### What strain along [0001] under uniaxial stress gives BaTiO3 (R3m) the wanted minimum direct gap

Target for BaTiO3 (R3m): a minimum direct gap of 2.66 eV, within 0.03 eV. I vary the strain along [0001] under uniaxial stress and calculate each setting with PBEsol in VASP 6.6.1. I can only run the calculations at -3, -1.5, 0, +1.5 and +3 %.

First run at +3 %: 2.80 eV. My first run was at one end of the range of settings, and its value came out too high. That leaves only settings on one side, so I ran 0 % next. It gives 2.52 eV. The linear estimate from the last two runs is about +1.5 %. Nearest setting available: +1.5 %. Result: 2.66 eV. That is inside the tolerance, and I need no further runs.